Among 14 crystals of space group Cmmm, the one with a transverse speed of sound of 2.98 km/s, within 0.08 km/s, was sought. The transverse speed of sound was calculated for one candidate at a time with SevenNet-0 in SevenNet. The candidates are listed below together with their volume per atom, as determined in earlier calculations.

```json
[
  {"candidate": "YAlIn2N4", "volume per atom (Å³)": 12.3},
  {"candidate": "CdSn2Pb3Te6", "volume per atom (Å³)": 33.6},
  {"candidate": "HfGe2SnO8", "volume per atom (Å³)": 11.2},
  {"candidate": "Ba3ZrNb2O9", "volume per atom (Å³)": 14.7},
  {"candidate": "Nb4CN3", "volume per atom (Å³)": 11.2},
  {"candidate": "Ni3RuSi8", "volume per atom (Å³)": 13.8},
  {"candidate": "TiNb3O8", "volume per atom (Å³)": 11.9},
  {"candidate": "LuNbO4", "volume per atom (Å³)": 13.1},
  {"candidate": "La3NbO7", "volume per atom (Å³)": 15.7},
  {"candidate": "MnCo2Pd5", "volume per atom (Å³)": 14.3},
  {"candidate": "TiMo", "volume per atom (Å³)": 16.1},
  {"candidate": "Zn2SiO4", "volume per atom (Å³)": 10.0},
  {"candidate": "YbPd3Pt2", "volume per atom (Å³)": 18.3},
  {"candidate": "YTaO4", "volume per atom (Å³)": 13.7}
]
```

In the search, use was made of the tendency, seen in earlier results for crystals of space group Cmmm, of a larger volume per atom to go mostly with a lower transverse speed of sound.

A value of 1.59 km/s was obtained for the first candidate, CdSn2Pb3Te6. This result is too low, so a candidate with a smaller volume per atom was taken next: YbPd3Pt2, with a volume per atom of 18.3 Å³. It gave 1.90 km/s. A crystal with a smaller volume per atom was needed after this low value, and Zn2SiO4, at 10.0 Å³, was calculated, giving 3.01 km/s. Since the result corresponds to the target of 2.98 km/s, this crystal was taken as the one sought.